**The ionisation energy of films that contain selenium: a search for a target value**

Calculations with PBEsol in Quantum ESPRESSO are used to identify which of 8 films that contain selenium reaches an ionisation energy of 4.619 eV, within 0.040 eV, by taking the candidates one at a time.

Earlier calculations give the mean nearest-neighbour distance of each candidate, and these values are listed in the table below.

```
candidate           crystal structure    film  mean nearest-neighbour distance (Å)
CdSe2O5(001)                     C2/c   5.2 Å                                1.764
Zn3CdHgSe5(100)                  Imm2   8.2 Å                                2.444
Cd2Hg2Te3Se(11-20)               P3m1   4.5 Å                                2.674
ZrSiSe(100)                    P4/nmm   7.2 Å                                2.604
Sc2GeTe2Se2(010)                 Imm2   8.5 Å                                2.659
GePb4Te4Se(11-20)                 R3m   6.6 Å                                2.839
LiAsSe2(110)                     C2/m   5.4 Å                                2.443
GaTlSe2(100)                   I4/mcm  11.9 Å                                2.625
```

Earlier results for films that contain selenium show that those with a larger mean nearest-neighbour distance mostly have a lower ionisation energy. This trend guides the choice of which candidate to try next.

We start with LiAsSe2(110), for which the calculation gives 5.166 eV. Being above the target, the result points toward a larger mean nearest-neighbour distance, so we calculate Cd2Hg2Te3Se(11-20) (2.674 Å) and find 5.389 eV. Contrary to the rule of thumb, Cd2Hg2Te3Se(11-20) takes us further from the target. The mean nearest-neighbour distance evidently does not decide everything, and we carry on. Because the last value is too high, the next candidate should have a larger mean nearest-neighbour distance. GePb4Te4Se(11-20), at 2.839 Å, is chosen and yields 4.616 eV. This is within the tolerance around the target of 4.619 eV, so the crystal sought has been found.